Among 11 crystals of space group R3m, one with an effective electron mass of 0.319 mₑ, within 0.050 mₑ, is sought. Candidates are calculated one at a time with r2SCAN+D3(BJ)-ATM in the unnamed code.

Earlier calculations give the band gap of each candidate:

| candidate | band gap (eV) |
|---|---|
| Zn5Se2S3 | 2.1 |
| KNaNb2O6 | 2.7 |
| YSc2In2N5 | 1.6 |
| Al2GaIn2As5 | 0.7 |
| K4CdAsP | 1.1 |
| Zr2AuIrSn2 | 1.3 |
| ZrHf2TiO8 | 2.3 |
| MgZn3SiSnO8 | 2.3 |
| GaIn4P5 | 0.9 |
| Al2GaIn2N5 | 1.1 |
| CsKNb2O6 | 3.2 |

The choice is guided by earlier results for crystals of space group R3m: where the band gap is larger, the effective electron mass is mostly larger as well.

The first candidate is YSc2In2N5, with an effective electron mass of 0.582 mₑ. The value is too high, so K4CdAsP is tried next for its smaller band gap of 1.1 eV. It gives 0.274 mₑ. This crystal is the one looked for, found after two runs.